**Tuning the electron affinity of BN (zinc blende) by thickness of a film with (110) faces**

The question is which thickness of a film with (110) faces gives BN (zinc blende) an electron affinity of 4.05 eV, allowing 0.01 eV. It is settled by PBEsol calculations in GPAW 26.7.0. Runs exist for 5.1, 7.6, 10.2 and 12.7 Å only.

A first calculation at 12.7 Å returns 4.28 eV. Too high a value at the very first setting, which lies at one end of the range, leaves settings on one side only. Of these, 10.2 Å is tried next and gives 4.27 eV. A further step in the same direction, to 7.6 Å, returns 4.25 eV. The last step went the right way but not far enough, so the next run goes further, to 5.1 Å. It gives 4.06 eV. The search is complete after four runs, since the result lies within the tolerance.

For reference, the runs appear here in the order in which they were made.

| thickness (Å) | electron affinity (eV) |
|---|---|
| 12.7 | 4.28 |
| 10.2 | 4.27 |
| 7.6 | 4.25 |
| 5.1 | 4.06 |